### Adjustment of biaxial strain in the (001) plane to reach a target effective hole mass in ZrSn2S6 (C2/m)

For ZrSn2S6 (C2/m), the biaxial strain in the (001) plane is sought at which the effective hole mass equals 1.062 mₑ within a tolerance of 0.004 mₑ. The effective hole mass is calculated with PBEsol using GPAW 26.7.0. Prior to these calculations, the structures had been relaxed with r2SCAN+D3(BJ). Calculations are available only at -2.25, -1.5, -0.75 and 0 %.

Starting at 0 %, the calculation gives 1.086 mₑ. A value that is too high at the very edge of the range leaves only one direction open. Accordingly, −1.5 % is tried next, with a result of 1.054 mₑ. The target lies between the results at −1.5 % and 0 %, so the next run is made at −0.75 %, between the two. It gives 1.064 mₑ. This result, 1.064 mₑ at −0.75 %, lies within the tolerance, and the search is concluded after three runs.

The runs described above are listed below in the order in which they were carried out.

```
strain (%)	hole mass (mₑ)
0	1.086
-1.5	1.054
-0.75	1.064
```